At which biaxial strain in the (0001) plane does the minimum direct gap of Mg4Zn3O7 (R-3m) come to 2.42 eV, within 0.01 eV? Calculations with LDA, carried out in CP2K 2026.2, are used to answer this. Before these calculations, the structures were relaxed with r2SCAN. A run may be performed at each of the settings -3, -2, -1 and 0 %, but at no other setting.

The initial calculation at 0 % yields 2.28 eV.

The first run, at the extreme setting, gave a value that was too low, which leaves only one direction open. The run at −2 % comes next and yields 2.38 eV.

Drawing a straight line through the last two points puts the target near −2.8 %. The next run is therefore made at −3 %, the nearest available setting, and gives 2.42 eV.

This result is acceptable within the tolerance, which ends the search.